At which biaxial strain in the (001) plane does NaMgAs (P4/nmm) reach a minimum direct gap of 1.076 eV, within 0.008 eV? We answer that by running LDA calculations in CP2K. We can only run it at -2, -1, 0, +1 and +2 %, so those are the settings to pick from.

At 0 %, the result is 0.996 eV. That's too low, and from one run we can't tell which way to go, so we try +2 %. It gives 0.919 eV. The linear estimate from the last two runs puts the target at about -2.1 %. At -2 %, the nearest option, we get 1.074 eV. This is close enough to 1.076 eV, within the tolerance, so the search is done after three runs.

Here is the whole sequence of runs, first to last.

```
strain (%)  minimum direct gap (eV)
0                             0.996
2                             0.919
-2                            1.074
```